We look for the biaxial strain in the (001) plane at which Zn3Ga3Pt4 (P2/m) has a density of 11.633 g/cm³. A deviation of up to 0.010 g/cm³ is accepted. Each run is a PBE calculation with GPAW 26.7.0. Only the settings 0, +0.8, +1.6 and +2.4 % are available for runs.

The search begins at 0 %, with a result of 11.788 g/cm³. The search stands at a value that is too high. It is known that stretching a crystal usually lowers its density. Following that, the next setting is +0.8 %. It gives 11.706 g/cm³.

Drawing a straight line through the last two results gives about +1.51 %. The next run is at +1.6 %, the nearest option. The result is 11.630 g/cm³. This value is close enough to the target of 11.633 g/cm³. The search took three runs.